# Search for a target formation energy among crystals that contain tantalum

I go through 10 crystals that contain tantalum one by one, calculating the formation energy with r2SCAN in GPAW, until one is within 0.050 eV/atom of -0.734 eV/atom.

For each candidate the mean nearest-neighbour distance is already known from earlier calculations, as follows.

| candidate | structure | mean nearest-neighbour distance (Å) |
|---|---|---|
| TaP | rock salt | 2.52 |
| Ta3Rh | Cu3Au type | 2.90 |
| TaN | P-62m | 2.08 |
| TaAsP | C2/m | 2.54 |
| Ta2C | CdI2 type | 2.19 |
| TiTaCu2 | Heusler | 2.67 |
| HfTaC2 | P4/mmm | 2.27 |
| Ta3WC4 | Pmmm | 2.21 |
| La2YTaO7 | Cmmm | 2.15 |
| TaAgN2 | R-3m | 2.10 |

Among crystals that contain tantalum, a larger mean nearest-neighbour distance has mostly gone with a higher formation energy in earlier results, so I let the mean nearest-neighbour distance guide my choice.

I begin with Ta3WC4 and get -0.492 eV/atom.

That is above the target. I move to a smaller mean nearest-neighbour distance and take La2YTaO7 (2.15 Å), which gives -3.579 eV/atom.

Taking the last two results as a straight line, the target lies at a mean nearest-neighbour distance near 2.21 Å, so I calculate Ta2C (2.19 Å) next: -0.729 eV/atom.

This is the crystal I was looking for, and the search ends after three runs.